Which of these 13 crystals of four elements reaches a mean nearest-neighbour distance of 2.476 Å, within 0.040 Å? Candidates are calculated singly with PET-MAD-S 1.6 in UPET.

The table below lists the mean atomic mass of each candidate, known in advance.

<table>
<tr><th>candidate</th><th>mean atomic mass (u)</th></tr>
<tr><td>Cs2AuAsBr6 (Fm-3m)</td><td>101.71</td></tr>
<tr><td>AlGaAsP3 (Imm2)</td><td>44.09</td></tr>
<tr><td>CrWTe2O12 (Pmm2)</td><td>42.69</td></tr>
<tr><td>Nb2GeSnO8 (Cmm2)</td><td>42.10</td></tr>
<tr><td>Sr2TaAlO6 (Fm-3m)</td><td>47.92</td></tr>
<tr><td>Cd4Te2SeS (Pm)</td><td>101.98</td></tr>
<tr><td>ZrHfSi2S8 (P422)</td><td>48.53</td></tr>
<tr><td>HfCdMoO6 (P312)</td><td>53.65</td></tr>
<tr><td>NaLiHgTe2 (P-4m2)</td><td>97.14</td></tr>
<tr><td>Pd6Pt2Si7Ge (Pm)</td><td>81.12</td></tr>
<tr><td>AuSn2AsO6 (Pmm2)</td><td>60.53</td></tr>
<tr><td>YVCu2Si4 (P4mm)</td><td>47.41</td></tr>
<tr><td>TiTaWC3 (P3m1)</td><td>74.78</td></tr>
</table>

For crystals of four elements, earlier results show that those with a higher mean atomic mass mostly have a larger mean nearest-neighbour distance, so the choice follows mean atomic mass.

We start with Cs2AuAsBr6: 2.913 Å.

Too high, so the next pick has a lower mean atomic mass: Pd6Pt2Si7Ge, 81.12 u, giving 2.440 Å.

This crystal meets the tolerance and ends the search.